We want the band gap of ZnTe (zinc blende) to come to 1.847 eV, within 0.006 eV, and ask which strain along [111] under uniaxial stress achieves this. The answer comes from GLLB-SC calculations in GPAW 26.7.0. The atomic positions and cell shapes come from an earlier relaxation with r2SCAN. Only the settings 0, +0.5, +1 and +1.5 % are open to calculation, and no values in between can be tried.

Our first calculation is made at 0 %. It gives 1.957 eV. An extreme setting was used first, and it produced a value above what we want. The search can only go one way from there. The next run, with +1 %, gives 1.883 eV. A linear estimate from the last two runs puts the target near +1.49 %. The nearest setting we can use is +1.5 %, and it gives 1.845 eV. That is close enough to the target of 1.847 eV, so we stop.